This search targets a volume per atom of 11.238 Å³, within 0.030 Å³, for Sb2O5 (P2_1/c). The variable is the pressure, and r2SCAN calculations in VASP 6.6.1 supply each value. Runs are available at 0, 2.5, 5 and 10 GPa and at no other settings.

The search starts at 0 GPa, where the result is 11.427 Å³. The current result is too high, and pressure lowers the volume per atom. The next run therefore uses 2.5 GPa and yields 11.250 Å³. With this result inside the tolerance, the search concludes.